We have 8 crystals that contain zinc. We want one with a maximum zone-centre phonon frequency without LO shift of 466.8 cm⁻¹, give or take 9.0 cm⁻¹. Each candidate is calculated in turn with PBEsol in the unnamed plane-wave code. Earlier calculations give the mean nearest-neighbour distance of each candidate. The table lists these values.

| candidate | structure | mean nearest-neighbour distance (Å) |
|---|---|---|
| Zn5Se2S3 | R3m | 2.3397 |
| LaZn3 | Cu3Au type | 3.0955 |
| Ti2ZnPd | P4/mmm | 2.6960 |
| SrZn2O3 | Cmmm | 2.0263 |
| SrZnF4 | Cmc2_1 | 2.0745 |
| Zr6ZnSb2 | P-62m | 2.8363 |
| ZnAu2SiSe4 | I-4 | 2.3980 |
| Zn5Te2Se2S | R3m | 2.4540 |

Among crystals that contain zinc, a larger mean nearest-neighbour distance mostly goes with a lower maximum zone-centre phonon frequency without LO shift. Earlier results show this. It guides which candidate to try next. First candidate: Zr6ZnSb2, with a maximum zone-centre phonon frequency without LO shift of 252.5 cm⁻¹. Too low. The next choice is Zn5Se2S3, whose mean nearest-neighbour distance is smaller, at 2.3397 Å. Its result is 332.7 cm⁻¹. Below the target, so we move to a smaller mean nearest-neighbour distance. SrZn2O3 (2.0263 Å) yields 587.2 cm⁻¹. Drawing a straight line through the last two results gives about 2.1746 Å for the mean nearest-neighbour distance. Of those left, SrZnF4 (2.0745 Å) is nearest: 467.2 cm⁻¹. The target was 466.8 cm⁻¹. This crystal meets it, so the search stops here.